For BaSe (rock salt), the pressure is sought at which the lattice parameter a comes to 6.45 Å within 0.01 Å. The runs use PBEsol in VASP. Calculations are available only at the following settings: 0, 0.5, 1 and 2 GPa.

The search begins at 0 GPa, with a result of 6.55 Å. Because pressure usually shortens the lattice parameters and the value so far is too high, 1 GPa is the setting to try next. It gives 6.50 Å.

The last two runs, joined by a straight line, meet the target at about 2.00 GPa. The run at 2 GPa, the nearest available, gives 6.45 Å. The target of 6.45 Å is thus met within the tolerance, and the search stops here.